The question was which share of Cd replaced by Zn brings the Young's modulus of CdO (rock salt) to 162.7 GPa, give or take 3.0 GPa. I answered it with PBEsol runs in VASP. Keep in mind that the settings are limited to 0, 25, 50, 75 and 100 %.

The first run, at 25 %, gave 139.2 GPa. That is too low. One run doesn't tell which way to go, so I ran a second one at 50 %. It gave 146.8 GPa. That went the right way, but not far enough. Next was 100 %, further on. It gave 185.5 GPa. A linear estimate from the last two runs puts the target near 71 %. I used 75 %, the closest setting available. The result was 161.8 GPa. This lies within the tolerance of the target. The search took four runs.